**On the strain along [1-100] under uniaxial stress at which SnSe2 (CdI2 type) attains a set mean nearest-neighbour distance**

The strain along [1-100] under uniaxial stress is to be found at which SnSe2 (CdI2 type) has a mean nearest-neighbour distance of 2.7012 Å, within 0.0010 Å. Calculations are done with PBE+D3(BJ) in GPAW. The available settings are limited to -2.25, -1.5, -0.75 and 0 %.

At 0 %, the first result is 2.7268 Å. So far the result is too high. It is known that stretching a crystal usually moves its atoms apart. The next setting was therefore -0.75 %, which gave 2.7178 Å. A straight line through the two latest results meets the target at about -2.13 %. The setting -2.25 % is taken as nearest and gives 2.7010 Å. The target is reached within the tolerance, and the search is stopped.